At which pressure does TiNiGe (Pnma) reach a lattice parameter b of 3.7181 Å, within 0.0030 Å? We settle this with PET-OMat-S+D3(BJ) calculations done in UPET. The setup allows runs at 0, 3, 6 and 9 GPa only, and nothing in between.

The first run, at 3 GPa, gives 3.6953 Å.

Our current value was too low. Physics helps here: pressure usually shortens the lattice parameters. That fixes the side of the next setting, 0 GPa, and the run there gave 3.7169 Å. The value is within the tolerance, and we stopped the search at this point, after two runs in total.